Which shear strain between [1-100] and [11-20] gives BP (wurtzite) the wanted minimum direct gap

At which shear strain between [1-100] and [11-20] does the minimum direct gap of BP (wurtzite) reach 4.93 eV, within 0.05 eV? We answer this with PBE0-1/3 calculations in VASP. The choice of settings is limited to 0, +2.25, +4.5 and +6.75 %.

A first run at +4.5 % returns 4.29 eV.

The result falls short of the target. A second run at 0 % is needed to see the trend, and it yields 4.91 eV.

The result lies within the tolerance, and the target of 4.93 eV is met after two runs.